**Finding the share of Pb replaced by Sn that gives FePdPb4 (I422) the wanted maximum atomic spin moment**

Here the target is a maximum atomic spin moment of 1.849 μB for FePdPb4 (I422), within 0.060 μB, and the quantity we vary is the share of Pb replaced by Sn. Calculations are done with PBEsol in the unnamed code. Keep in mind that calculations are available only at 0, 25, 50, 75 and 100 %, so the answer has to be one of these settings.

The first run, at 100 %, gives 1.459 μB. A value that is too low at an extreme setting leaves only one direction open. Accordingly, 50 % was examined next, and it gave 2.219 μB. A linear estimate from the last two points puts the target near 74 %. We take the closest setting, 75 %, and obtain 1.882 μB. That is within the tolerance, which ends the search after three runs.